We look for the pressure that brings the minimum direct gap of PbAs2O6 (P-31m) to 3.982 eV, within 0.007 eV, calculating each setting with GLLB-SC in GPAW. Before these calculations, the structures were relaxed with PBEsol. The settings available for the runs are 0, 2.5, 5, 7.5 and 10 GPa, and no others.

We start at 10 GPa and get 3.872 eV. The value from the first run, made at the extreme setting, is too low. With only one direction left, we take 7.5 GPa next. The result is 3.904 eV.

From the last two runs, a linear estimate points to 1.4 GPa. Rounding to the nearest available setting, we run at 2.5 GPa and obtain 3.979 eV. This meets the target of 3.982 eV within the tolerance. The search is complete.

The table below lists all runs described above, in the order in which they were made.

```
pressure (GPa)  minimum direct gap (eV)
10                                3.872
7.5                               3.904
2.5                               3.979
```